# Finding the biaxial strain in the (001) plane that gives MgSiO3 (Cmcm) a target volume per atom

This work finds, by HSE06 calculations with VASP 6.6.1, the biaxial strain in the (001) plane for which the volume per atom of MgSiO3 (Cmcm) equals 7.96 Å³ to within 0.02 Å³. We considered exclusively the values -3, -2, -1 and 0 %.

At 0 %, the initial calculation yields 8.08 Å³. At this stage the result is too high. It is known that stretching a crystal usually gives it more volume. The search therefore moves to -1 %, which yields 7.95 Å³. This value is within the tolerance, and the search stops here after two runs. Exactly 7.96 Å³ corresponds, by interpolation, to roughly -0.92 %.